Here we have 14 films that contain aluminium. We want one whose electron affinity is 3.600 eV, give or take 0.050 eV. The runs use PBEsol in the unnamed code, one candidate at a time. Below is the mean nearest-neighbour distance of each candidate, as found in earlier calculations.

```
candidate              crystal structure                    film  mean nearest-neighbour distance (Å)
Al4As3P(10-10)                         –  14 Å, P at the surface                               2.3960
Al3In3SbAs3P2(10-10)                P31m                  12.4 Å                               2.4551
ScAlN2(110)                       P4/mmm                  10.7 Å                               2.0771
AlGa4P5(11-20)                       R3m                   7.7 Å                               2.3317
ScAlIn2N4(010)                         –   8 Å, N at the surface                               1.9677
AlIn2SbP2(100)                      Imm2                   4.2 Å                               2.4504
Sc2AlInN4(010)                        Cm                   6.3 Å                               1.9981
Al2SbP(11-20)                        R3m                  10.3 Å                               2.4247
Al2Ga2In2As3P3(10-10)                  –   7 Å, P at the surface                               2.3950
Al2In2PN3(010)                        Cm                   8.8 Å                               1.9790
Al2O3(11-20)                         R3m                   9.0 Å                               1.7998
AlCuO2(10-10)                   P6_3/mmc                   7.4 Å                               1.8442
Al2CuAgTe4(100)                    I-42m                   6.1 Å                               2.5253
GaAlN2(110)                       P4/mmm                  16.6 Å                               2.0537
```

For films that contain aluminium, earlier results link mean nearest-neighbour distance and electron affinity. Where the mean nearest-neighbour distance is larger, the electron affinity is mostly larger too. This helps us pick candidates.

Our first choice is Al3In3SbAs3P2(10-10). The calculated electron affinity is 4.027 eV.

The value is above the target. Next comes AlGa4P5(11-20), whose mean nearest-neighbour distance is smaller at 2.3317 Å. The result is 4.306 eV.

The rule of thumb did not work for AlGa4P5(11-20). Its result lies further from the target. The mean nearest-neighbour distance is only part of the story. We go on. With the result above the target, the search moves to a smaller mean nearest-neighbour distance and takes GaAlN2(110) (2.0537 Å), which gives 3.572 eV.

This is the crystal we want. It took three runs to find it.